A survey of crystals of three elements in pursuit of a target elastic constant C11

Calculations with PET-OMAD-S+D3(BJ) in UPET are used to identify which of 11 crystals of three elements reaches an elastic constant C11 of 102 GPa, within 10 GPa. The candidates are treated one at a time. The table below lists the candidates together with their mean nearest-neighbour distance, as obtained in earlier calculations.

```
candidate	structure	mean nearest-neighbour distance (Å)
Hf3Ge3N8	R-3m	1.957
Ga2InSb3	P3m1	2.643
AlGa2As3	I-4m2	2.430
ZnCdTe2	P3m1	2.649
AlIn4As5	R3m	2.553
AlGa2Sb3	P3m1	2.617
HfRhAs	half-Heusler	2.581
W4TeS7	P3m1	2.419
TiSi3C4	R3m	1.890
Mg4CdS5	I-4m2	2.429
Y3Sc2N5	R-3m	2.316
```

The choice of candidates is guided by a trend seen in earlier results for crystals of three elements, in which a larger mean nearest-neighbour distance is mostly accompanied by a lower elastic constant C11.

Calculated first, Ga2InSb3 has an elastic constant C11 of 84 GPa.

Too low, then. Moving to a smaller mean nearest-neighbour distance leads to AlGa2Sb3 (2.617 Å), for which the calculation returns 96 GPa.

With this value close to 102 GPa, the search has found its crystal after two runs.